The pressure at which the shortest interatomic distance of TiB2 (P6/mmm) reaches 1.755 Å, within 0.001 Å, is sought. It is determined by calculations with PBE in the unnamed plane-wave code. Runs are limited to the following settings: -2, -1, 0, 3, 7, 15, 30, 50, 75 and 100 GPa.

A first calculation is made at 0 GPa, with the result 1.751 Å. So far the value is too low. It is known that pressure usually brings the atoms closer together, and the search is therefore moved to -2 GPa, where 1.755 Å results. Agreement with the target within the tolerance is reached, and the search is closed, two runs having been made.